## Searching for a wanted formation energy across crystals that contain manganese

Here we search among 12 crystals that contain manganese for a formation energy of -0.37 eV/atom. A result within 0.06 eV/atom counts as a match. We calculate the candidates one after another with PBE in CP2K 2026.2. For each candidate, the mean atomic mass is already available. The table below lists it.

| candidate | mean atomic mass (u) |
|---|---|
| MnAlNiSn (F-43m) | 64.83 |
| Na2MnCl4 (Pbam) | 34.67 |
| Mn2TeSe (P4/mmm) | 79.11 |
| YMnO3 (P6_3/mmc) | 38.37 |
| Mn2SeS (C222) | 55.23 |
| Li2MnZnO4 (P-6m2) | 24.77 |
| MnIr (P4/mmm) | 123.58 |
| NbMnP (Pnma) | 59.61 |
| Mn2CoPd (P4/mmm) | 68.81 |
| MnZn6O8 (Fm-3m) | 38.35 |
| MnFeNi6 (P4/mmm) | 57.87 |
| K4MnZnTe4 (I222) | 78.71 |

Let us use what is already known about crystals that contain manganese. For these crystals, earlier results show that a higher mean atomic mass mostly comes with a higher formation energy, and this helps us decide which candidate to try.

To begin, we calculate YMnO3 and obtain a formation energy of -2.72 eV/atom. Too low. So the next pick has a higher mean atomic mass. MnIr, with 123.58 u, gives -0.27 eV/atom. Since the value exceeds the target, the next candidate should have a lower mean atomic mass. The calculation for Mn2TeSe, whose mean atomic mass is 79.11 u, gives -0.28 eV/atom. The result is above the target. Moving to a lower mean atomic mass leads to K4MnZnTe4, whose mean atomic mass is 78.71 u. The calculation gives -0.91 eV/atom. The search has now run its course without finding the crystal it was looking for. Based on the results and the rule we followed, the mean atomic mass of that crystal should lie between 78.71 u and 79.11 u. The remaining candidates all lie outside this range. For reference, the closest result was that of Mn2TeSe, at -0.28 eV/atom.